A search among crystals of three elements for a target volume per atom

The question considered here is which of 11 crystals of three elements reaches a volume per atom of 24.658 Å³ to within 0.300 Å³. Calculations in VASP with rev-vdW-DF2 address it, candidate by candidate. The table below gives the mean atomic mass of the candidates, known before the search begins.

<table>
<tr><th>candidate</th><th>structure</th><th>mean atomic mass (u)</th></tr>
<tr><td>In2AsBr</td><td>P-6m2</td><td>96</td></tr>
<tr><td>Ge3SnSe4</td><td>P-1</td><td>82</td></tr>
<tr><td>YTaSe4</td><td>P-6m2</td><td>98</td></tr>
<tr><td>Mo3SnSe8</td><td>Pmm2</td><td>87</td></tr>
<tr><td>Ta4TeS7</td><td>R3m</td><td>90</td></tr>
<tr><td>GeSn6C5</td><td>P3m1</td><td>70</td></tr>
<tr><td>CoNiO4</td><td>Amm2</td><td>30</td></tr>
<tr><td>GePbO2</td><td>Cm</td><td>78</td></tr>
<tr><td>ZrHf3S8</td><td>R-3m</td><td>74</td></tr>
<tr><td>CoSbS3</td><td>P4mm</td><td>55</td></tr>
<tr><td>ZrW2S6</td><td>P-3m1</td><td>72</td></tr>
</table>

In selecting candidates, use is made of the observation, based on earlier results for crystals of three elements, that a higher mean atomic mass is mostly associated with a larger volume per atom.

As the first candidate, ZrHf3S8 is calculated, yielding a volume per atom of 22.657 Å³.

Since the result falls short of the target, the next candidate is chosen with a higher mean atomic mass. This is Ge3SnSe4, with a mean atomic mass of 82 u, and its calculation yields 24.532 Å³.

With this result, the crystal sought has been found, the target of 24.658 Å³ having been met after two runs.